WMoSeS3 (Cm): adjusting the biaxial strain in the (100) plane to reach a given minimum direct gap

The task is to find the biaxial strain in the (100) plane at which WMoSeS3 (Cm) has a minimum direct gap of 1.314 eV, to within 0.008 eV, using calculations with LDA in SIESTA 5.4.2. All calculations start from structures that were relaxed with PBE+D3(BJ) in a previous step. The set of possible settings is fixed: runs can be made at -3, -2, -1 and 0 %, but not at any other value.

As a starting point we take 0 %, and the result is 1.361 eV. Since the first run already sat at an end of the range and came out too high, the search can only move the other way. -2 % gives 1.255 eV.

Fitting a straight line through the last two runs, we expect the target at about -0.9 %, so the next run is at -1 %, the nearest possible setting. It gives 1.312 eV. That is close enough to the target of 1.314 eV, and the search stops after three runs.

Taken together, the calculations above make up the following list of runs, given in chronological order.

\begin{tabular}{lr}
\hline
strain (\%) & minimum direct gap (eV) \\
\hline
0 & 1.361 \\
-2 & 1.255 \\
-1 & 1.312 \\
\hline
\end{tabular}